### Searching among crystals of three elements for a prescribed volume per atom

Calculations with PBE0-1/3 in the unnamed code are performed on one candidate at a time to find which of 8 crystals of three elements has a volume per atom of 9.337 Å³, within 0.500 Å³.

The table below lists the known mean atomic mass of each candidate.

```
candidate	structure	mean atomic mass (u)
Mg2NiO3	Immm	25.88
Al5Sb3P2	R3m	56.21
Cu2SiS3	Cmc2_1	41.89
InCuSe2	I-42d	84.08
In5Sb3P2	R3m	100.13
Ga5Sb3P2	R3m	77.58
CuInS2	I-42d	60.62
Lu2Si2O7	C2/m	47.10
```

Among crystals of three elements, a higher mean atomic mass has been found in earlier results to go mostly with a larger volume per atom, and the selection was guided accordingly.

The first candidate is Ga5Sb3P2, for which a volume per atom of 25.056 Å³ is obtained.

The value is too high, and Mg2NiO3, having a lower mean atomic mass of 25.88 u, is therefore examined. It gives 9.106 Å³.

This crystal is therefore the one that was sought, and the search was concluded after two runs.